Matching a wanted volume per atom within crystals of four elements

Among 13 crystals of four elements, we search for one whose volume per atom is 30.5 Å³ within 0.8 Å³. The candidates are calculated one by one with PET-MAD-S 1.6, using UPET 0.3.1. For every candidate we already know the mean atomic mass, as listed below.

<table>
<tr><th>candidate</th><th>mean atomic mass (u)</th></tr>
<tr><td>SrCa3Hg2Sn2 (P-4m2)</td><td>105.8</td></tr>
<tr><td>CsPbIBr2 (Pmmm)</td><td>125.4</td></tr>
<tr><td>Ti2Ta2NbC5 (R3m)</td><td>61.1</td></tr>
<tr><td>Hf2TaVSi4 (Pmmm)</td><td>87.7</td></tr>
<tr><td>ZnCd2TeS2 (Cm)</td><td>80.3</td></tr>
<tr><td>Sr2AlInSn2 (P6_3mc)</td><td>92.4</td></tr>
<tr><td>GaCuTeS (I2_12_12_1)</td><td>73.2</td></tr>
<tr><td>TaWCN (Pmm2)</td><td>97.7</td></tr>
<tr><td>LaTa2AgO7 (I-4m2)</td><td>65.5</td></tr>
<tr><td>Al6Sb2AsP3 (C2)</td><td>47.8</td></tr>
<tr><td>Pb6Te3Se2S (C2/m)</td><td>151.3</td></tr>
<tr><td>AlGa2InP4 (Cm)</td><td>50.6</td></tr>
<tr><td>La2MgBiO6 (R-3)</td><td>60.7</td></tr>
</table>

Earlier results suggest a useful rule for crystals of four elements: those with a higher mean atomic mass mostly have a larger volume per atom. The search followed this rule.

Our first candidate, GaCuTeS, gives a volume per atom of 22.7 Å³. Too low, so we move to a higher mean atomic mass. The candidate Sr2AlInSn2 has 92.4 u and gives 30.3 Å³. This is the crystal we were looking for, so the search ends here.